Using GPAW at the HSE06@PBE level, I search 11 crystals that contain lanthanum for a minimum direct gap of 5.84 eV, with a tolerance of 0.07 eV, calculating one candidate at a time. Before these calculations, I relaxed the crystal structures with a different method, LDA.

For guidance, the table below gives the known mean atomic mass of each candidate.

```
candidate         structure  mean atomic mass (u)
NaLaZr2O6                Cm                  44.0
LaAlO3                 R-3c                  42.8
LaLu2YO6              P-3m1                  67.4
NaLaZr2O6              Amm2                  44.0
La2YNbO7               Ama2                  52.0
LaAlO3     cubic perovskite                  42.8
LiLaSn2O6              Pmm2                  47.9
LaTaO4                P-4m2                  64.0
LaAgI4               Pmc2_1                 125.7
KLaO2                  R-3m                  52.5
LaLuAl2O6             I-42m                  46.4
```

Among crystals that contain lanthanum, a higher mean atomic mass has mostly gone with a smaller minimum direct gap in earlier results, and I rely on this to choose among the candidates.

I begin with LiLaSn2O6 and find a minimum direct gap of 3.99 eV. With the result below the target, I move to LaAlO3 (R-3c), whose mean atomic mass of 42.8 u is lower. The calculation gives 5.88 eV. This crystal is the one sought, as its value is close enough to 5.84 eV to meet the tolerance.